Aim: the pressure that brings the Drude plasma energy of ZrH2 (I4/mmm) to 4.109 eV, within 0.020 eV. Method: r2SCAN in the unnamed plane-wave code. The set of settings I can compute is fixed to 0, 4, 8 and 16 GPa, and no other setting can be checked.

At 4 GPa, the first calculation yields 3.854 eV. With the value below the target and only one run done, I probe at 16 GPa. The result is 4.096 eV. With this the target is met, and I close the search after two runs.